Calculations in PySCF with LDA give the Fermi velocity of one candidate at a time. The search covers 12 crystals with the rock-salt structure. The target is 8.540 ×10⁵ m/s, within 0.500 ×10⁵ m/s. The structures were relaxed beforehand with PBE, a different method. For every candidate, the mean atomic mass is known in advance:

```
candidate,mean atomic mass (u)
TmN,91.47
SiSn,73.40
PdS,69.24
AgTe,117.73
DyBi,185.74
ErSb,144.51
TmSb,145.34
VN,32.47
NbN,53.46
PrN,77.46
InSi,71.45
EuO,83.98
```

Earlier results for crystals with the rock-salt structure show a trend. Those with a higher mean atomic mass mostly have a lower Fermi velocity. This guides the choice.

Candidate one is EuO. Its calculated Fermi velocity is 1.714 ×10⁵ m/s. The value is below the target. Next is NbN, with a lower mean atomic mass of 53.46 u. It gives 8.725 ×10⁵ m/s. This is within the tolerance. It is the crystal we were looking for.